# Tuning the mean nearest-neighbour distance of TaS2 (single layer) by biaxial strain in its plane

Target: a mean nearest-neighbour distance of 2.452 Å (within 0.001 Å) for TaS2 (single layer). The biaxial strain in its plane is varied and each setting is calculated with PBEsol in Quantum ESPRESSO. The entries for this crystal cover -1.6, -0.8, 0, +0.8 and +1.6 % and no other settings.

At 0 %, the starting point, the result is 2.459 Å. So far the value is too high. It is known that stretching a crystal usually moves its atoms apart. Accordingly -1.6 % is tried next and yields 2.446 Å. A straight line through the last two runs reaches the target at about -0.86 %. The nearest available setting, -0.8 %, gives 2.452 Å. The result meets the target of 2.452 Å within the tolerance. The search is complete.